Finding the strain along [11-20] under uniaxial stress that gives MgTe (P6_3mc) a target band gap

For MgTe (P6_3mc), we look for the strain along [11-20] under uniaxial stress at which the band gap comes to 2.33 eV within 0.01 eV. All runs use PBEsol and are done in FLEUR MaX-R8.1. Runs can be done at 0, +1, +2 and +3 %, but not at any setting in between or beyond.

Our starting point is 0 %, which gives 2.36 eV. The value from the first run, taken at one end of the settings, is too high. Settings on one side are all that is left to try. Next comes +1 %, giving 2.33 eV. This result is close enough, so no further runs are needed.